The target is a lattice parameter a of 6.480 Å for Cd3HgTe4 (P-43m), with a tolerance of 0.020 Å. The setting varied is pressure, and each point is calculated with PBEsol in CP2K 2026.2. No settings other than 0, 2, 4 and 8 GPa can be run.

We start at 0 GPa and obtain 6.542 Å. The current value is too high. It is known that pressure usually shortens the lattice parameters. Accordingly, 4 GPa comes next and yields 6.370 Å. The last two runs, joined by a straight line, point to about 1.4 GPa. At 2 GPa, the nearest setting available, the result is 6.447 Å. No setting meets the target. Adjacent settings 0 GPa and 2 GPa give results on either side of 6.480 Å, neither within the tolerance. With 6.447 Å, 2 GPa is the closer of the two. A linear estimate between them places the target at about 1.3 GPa.

The runs, in the order in which they were made:

| pressure (GPa) | a (Å) |
|---|---|
| 0 | 6.542 |
| 4 | 6.370 |
| 2 | 6.447 |